This search covers 16 crystals of space group P3m1. It seeks a volume per atom of 12.6 Å³ (tolerance 0.9 Å³) and calculates it with PET-OMAD-S in UPET 0.3.1 for one candidate at a time. The candidates and their known mean atomic masses:

```
candidate    mean atomic mass (u)
MgCdSe2                      73.7
MgGeN2                       31.2
AlGa2BN4                     29.2
ZrW2MoN4                     76.4
AuBiTe2                     165.3
BeCd2SeS2                    62.8
ScAl3Ga2N6                   29.1
Cd2SeS                       84.0
Al2GaIn3Sb6                  99.9
AlIn2As2P                    72.9
ScAl2BN4                     20.7
Hg4Se3S                     133.9
MgHgS2                       72.3
ZrSi7Ge4C4                   39.1
Zn6Te3Se2S                   80.4
ScAl2InAs4                   64.2
```

Earlier results for crystals of space group P3m1 show that those with a higher mean atomic mass mostly have a larger volume per atom. This guides the choice here.

For ScAl2BN4, the first candidate, the result is 10.3 Å³. Too low, so next is MgGeN2, with its higher mean atomic mass (31.2 u). It comes out at 12.0 Å³. This is the crystal the search was for, and no further candidate is checked.